# The volume per atom of crystals that contain arsenic compared with a target value

Using PET-OMAD-S in UPET, we calculate the volume per atom of 15 crystals that contain arsenic one by one until one reaches 23.393 Å³, within 0.500 Å³.

For all candidates the mean atomic mass is known beforehand. The table below gives it.

| candidate | structure | mean atomic mass (u) |
|---|---|---|
| In6As5P | P3m1 | 91.2 |
| MgGeAs2 | P3m1 | 61.7 |
| Al8AsP7 | R3m | 31.7 |
| Ga3Sb2As | P3m1 | 87.9 |
| AlIn3SbAs3 | Pmm2 | 89.7 |
| Al2AsN | Cm | 35.7 |
| Ga7Sb3As3P | P1 | 79.2 |
| Nb2Fe2SbAs | P-4m2 | 82.4 |
| AlGaAsP | R3m | 50.7 |
| KNaMg2As2 | P4mm | 43.4 |
| Ga2SbAs2P | Cm | 73.7 |
| Zn3InAs2P | P-6m2 | 70.3 |
| VInCd2As4 | I-4 | 86.3 |
| Ba2Cu2AsP | P-6m2 | 84.6 |
| Al5GaIn2As6N2 | Cm | 57.0 |

Earlier data on crystals that contain arsenic show a tendency that helps here. Those with a higher mean atomic mass mostly also have a larger volume per atom, and the next candidate is chosen accordingly.

The first calculation, for In6As5P, gives a volume per atom of 27.775 Å³. Since the result lies above the target, we turn to a crystal with a lower mean atomic mass. This is Zn3InAs2P, at 70.3 u, and it gives 20.398 Å³. Joining the last two results by a straight line, the target falls at a mean atomic mass of roughly 78.8 u. Among those left, Ga7Sb3As3P with 79.2 u is nearest, and its result is 24.559 Å³. A linear estimate from the last two results places the target near a mean atomic mass of 76.7 u. The closest remaining candidate is Ga2SbAs2P, at 73.7 u. It gives 23.679 Å³. This crystal is the one that was looked for, so the search ends here.